In4Se3S (single layer): choice of biaxial strain in its plane for a target band gap

This entry looks for the biaxial strain in its plane at which In4Se3S (single layer) has a band gap of 2.13 eV, within 0.04 eV. The runs use HSE06@PBE in GPAW. The crystal structures had been relaxed with PBE before these calculations. Runs are available only at 0, +1, +2 and +4 %.

At +4 %, the first result is 1.39 eV. The search began at the end of the range. That first value was too low. So the remaining settings all lie on one side. Next comes +1 %, which gives 1.93 eV. A linear estimate from the last two runs puts the target near -0.1 %. The run is made at 0 %, the closest available setting. The result is 2.12 eV. That is within the allowed distance from 2.13 eV. The search is complete.